I searched 12 films with (110) faces that contain nitrogen for one with an ionisation energy of 3.8 eV, allowing 0.1 eV either way. The ionisation energy of each candidate came from a separate PBEsol calculation in Quantum ESPRESSO. The table below lists the mean nearest-neighbour distance for each candidate, as known from earlier calculations.

```
candidate       crystal structure                     film  mean nearest-neighbour distance (Å)
BN(110)               zinc blende                   12.7 Å                               1.5308
MgSiN2(110)                 I-42d                   11.4 Å                               1.8051
Sc4AlN5(110)                 I4/m                    9.8 Å                               2.0862
ScIn2N3(110)                    –  11 Å, Sc at the surface                               2.0845
GaN(110)              zinc blende                    9.5 Å                               1.9045
Ge2N2O(110)                Cmc2_1                    9.8 Å                               1.7772
Sc2AlGaN4(110)             P4/mmm                   10.8 Å                               2.0830
InN(110)              zinc blende                    3.5 Å                               2.0420
ScAlIn2N4(110)                  –   9 Å, Al at the surface                               2.1531
ScAlGaN3(110)                I4mm                    4.3 Å                               2.0310
ScInN2(110)                P4/mmm                   11.4 Å                               2.2274
Y2Sc2InN5(110)               I4mm                    7.0 Å                               2.2272
```

The choice is guided by earlier results for films with (110) faces that contain nitrogen: in those, a larger mean nearest-neighbour distance mostly came with a lower ionisation energy.

For the first run I took Sc4AlN5(110), and the result is 3.6 eV. The result is below the target. I therefore moved to a crystal with a smaller mean nearest-neighbour distance, namely InN(110) (2.0420 Å), which gives 5.6 eV. From a linear estimate based on the last two results, a mean nearest-neighbour distance of about 2.0818 Å is needed. Among the remaining crystals Sc2AlGaN4(110), at 2.0830 Å, is nearest to that. It gives 3.8 eV. That is close enough to 3.8 eV, so the search stops with this crystal.